# Setting the shear modulus of AgBr (rock salt) by adjusting the share of Ag replaced by Li

We want the share of Ag replaced by Li at which AgBr (rock salt) has a shear modulus of 10.38 GPa, give or take 0.40 GPa, and find it with PBEsol in Quantum ESPRESSO. Only the settings 0, 25, 75 and 100 % are available for runs.

The first run, at 75 %, gives 15.38 GPa. That is too high, and a single run does not show which way to go, so a second run is made at 0 %. It gives 10.63 GPa. This meets the target of 10.38 GPa within the tolerance, so no further runs are needed.